Which of 11 crystals of space group P3m1 reaches an elastic constant C44 of 40.56 GPa, within 1.00 GPa? We answer by computing candidates in turn with r2SCAN in GPAW 26.7.0. For each candidate, the mean nearest-neighbour distance is known from previous calculations. These values are shown below.

```
candidate  mean nearest-neighbour distance (Å)
AlInAsP                                  2.481
ZnHgSe2                                  2.508
SiGe                                     2.391
Si5Ge                                    2.364
ZnCd2Te3                                 2.735
NaLi5Bi2                                 2.845
AlGaInP3                                 2.393
In3SbP2                                  2.595
AlGaInSb3                                2.683
Al3SbP2                                  2.417
HgCdTe2                                  2.838
```

Previous results on crystals of space group P3m1 indicate that the elastic constant C44 is mostly lower where the mean nearest-neighbour distance is larger. The search relies on this trend. We start with Al3SbP2, which gives 37.51 GPa. The value lies below the target, so we move to a smaller mean nearest-neighbour distance. SiGe has 2.391 Å and gives 49.51 GPa. The value lies above the target, so we move to a larger mean nearest-neighbour distance. AlGaInP3 has 2.393 Å and gives 39.47 GPa. A total of three runs did not yield the wanted crystal. The search rule, together with these results, points to a mean nearest-neighbour distance between 2.391 Å and 2.393 Å. None of the untried candidates has a mean nearest-neighbour distance within these bounds. The result closest to the target was that of AlGaInP3, at 39.47 GPa.